### Locating a target minimum direct gap among films that contain silicon

This search covers 13 films that contain silicon, and the aim is a minimum direct gap of 3.63 eV within 0.10 eV. Candidates are calculated one by one with PBEsol in VASP 6.6.1. For each candidate, the mean nearest-neighbour distance is already known from earlier calculations:

```
candidate            crystal structure                    film  mean nearest-neighbour distance (Å)
GaSiO3(10-10)                    P-31m                   8.1 Å                               1.7388
CuSi2N3(110)                    Cmc2_1                   9.5 Å                               1.7352
Sc2Si2O7(110)                     C2/m                  10.2 Å                               1.7121
AlInSi2O7(001)                       –  9 Å, In at the surface                               1.6701
HfSiC2(11-20)                      R3m                   8.2 Å                               1.9280
ZnSiN2(11-20)                     R-3m                   7.1 Å                               1.9001
NaSi2(001)                      P4_132                   6.4 Å                               2.5480
HfNiSi(110)               half-Heusler                   4.0 Å                               2.3497
Si2CN4(100)                       Aea2                   5.5 Å                               1.4646
SiS2(110)                        I-42d                  13.3 Å                               2.0998
MgSiAs2(110)                     I-42d                  10.5 Å                               2.3920
Zn2Si2Sb2AsP(11-20)                  –   8 Å, P at the surface                               2.3609
Zr3Si3Br2N6F4(010)                   –  7 Å, Br at the surface                               1.8170
```

Earlier results for films that contain silicon show that those with a larger mean nearest-neighbour distance mostly have a smaller minimum direct gap, and this guides the choice.

First in line is MgSiAs2(110), whose minimum direct gap is 0.90 eV. Since the result is below the target, the next candidate has a smaller mean nearest-neighbour distance. The choice is CuSi2N3(110) (1.7352 Å), which gives 2.19 eV. This is too low, so a crystal with a smaller mean nearest-neighbour distance is next: Si2CN4(100), with 1.4646 Å. It gives 3.64 eV. Thus the crystal being looked for is found after three runs.